For VW2CN2 (Amm2), the thickness of a film with (010) faces is varied until the surface energy comes within 0.009 J/m² of 3.394 J/m², with each setting calculated in SIESTA at the PBEsol level. Calculations can be performed only at 4.3, 5.7, 7.1 and 8.5 Å.

Starting at 7.1 Å, the first result is 3.255 J/m².

This value is below the target. Since the direction of the required change cannot be inferred from a single run, a second run is made at 4.3 Å, which gives 3.388 J/m². The target is thereby met within the tolerance, so no further runs are made.